# Search among crystals that contain lanthanum for a given formation energy

Among 12 crystals that contain lanthanum, which one reaches a formation energy of -2.90 eV/atom within 0.10 eV/atom? r2SCAN calculations in the unnamed plane-wave code test one candidate at a time.

Each candidate's mean nearest-neighbour distance, as found in earlier calculations, appears in the table below.

| candidate | mean nearest-neighbour distance (Å) |
|---|---|
| La2Ni2Sn (P4/mbm) | 2.783 |
| LaTaPb2O6 (I4/m) | 2.158 |
| LaNi2P2 (I4/mmm) | 2.452 |
| LaTiO3 (P3m1) | 2.166 |
| LaSO (Cmce) | 2.293 |
| LaInO (P4/nmm) | 2.636 |
| La3Pt3Bi4 (I-43d) | 2.942 |
| La3SnO (Pm-3m) | 2.740 |
| LaNb2InO7 (I-4m2) | 2.063 |
| LaAg2 (P6/mmm) | 2.959 |
| LaTaTe4 (Cmc2_1) | 2.837 |
| La2RuSbO6 (Fm-3m) | 2.170 |

Among crystals that contain lanthanum, a larger mean nearest-neighbour distance has mostly gone with a higher formation energy in earlier results, and the search uses this as a guide.

1. Starting with LaTaTe4, the result is -0.78 eV/atom.
2. Since the value lies above the target, LaTaPb2O6 is chosen next for its smaller mean nearest-neighbour distance of 2.158 Å. It yields -2.47 eV/atom.
3. The result is too high. A crystal with a smaller mean nearest-neighbour distance follows, LaNb2InO7 at 2.063 Å, and gives -2.84 eV/atom.

The result lies within the tolerance, so this crystal is the one sought. The search took three runs.